A crystal of the required work function among films that contain magnesium

The exercise asked which of 8 films that contain magnesium had a work function of 3.9 eV, within 0.1 eV. The work function was calculated with r2SCAN in VASP 6.6.1, one candidate at a time. Earlier calculations had given the mean nearest-neighbour distance for every candidate. These values are collected in the following table.

| candidate | crystal structure | film | mean nearest-neighbour distance (Å) |
|---|---|---|---|
| MgZnCdO3(100) | P2_1/m | 11.0 Å | 2.0867 |
| MgZnO2(010) | Cmmm | 11.7 Å | 1.9126 |
| MgGeSb2(11-20) | P3m1 | 6.6 Å | 2.6516 |
| MgCdSe2(11-20) | R-3m | 5.9 Å | 2.7025 |
| MgAl2AgAu2(10-10) | P-3m1 | 15.5 Å | 2.6482 |
| MgZr(11-20) | R-3m | 10.6 Å | 2.9845 |
| BaMg2(10-10) | P6_3/mmc | 11.4 Å | 3.3113 |
| MgGaIn2(110) | I-4m2 | 6.6 Å | 2.9806 |

For films that contain magnesium, earlier results indicated that a larger mean nearest-neighbour distance mostly went with a smaller work function. We used this to choose among the candidates.

The first candidate was MgAl2AgAu2(10-10), whose work function came out as 4.7 eV. The last value exceeded the target, so MgGaIn2(110), with its larger mean nearest-neighbour distance of 2.9806 Å, was calculated next, giving 4.1 eV. Treating the last two results as lying on a straight line suggested a mean nearest-neighbour distance of about 3.0914 Å, so MgZr(11-20), with 2.9845 Å, was calculated next, yielding 3.4 eV. The search was closed after three runs. Based on what had been computed and on the rule that steered the choice of candidates, a mean nearest-neighbour distance between 2.9806 Å and 2.9845 Å was expected for the wanted crystal. No untried candidate fell between those bounds. The result nearest to the goal was 4.1 eV, obtained for MgGaIn2(110).